# Determination of the pressure that yields a target volume per atom in GaN (wurtzite)

The target is a volume per atom of 11.01 Å³ for GaN (wurtzite), within 0.02 Å³. The corresponding pressure is located by a sequence of LDA calculations in the unnamed code. Calculations can be carried out only at -2, -1, 0, 0.9, 2.1, 4.5, 9, 15, 22.5 and 30 GPa.

The search begins at 0 GPa, where the value is 11.05 Å³.

The current value is too high. It is known that pressure lowers the volume per atom. The search therefore moves to 15 GPa, which yields 10.36 Å³.

Linear estimation from the last two results places the target near 0.87 GPa. The closest setting available is 0.9 GPa, where the value is 11.00 Å³.

With this result inside the tolerance, the search ends.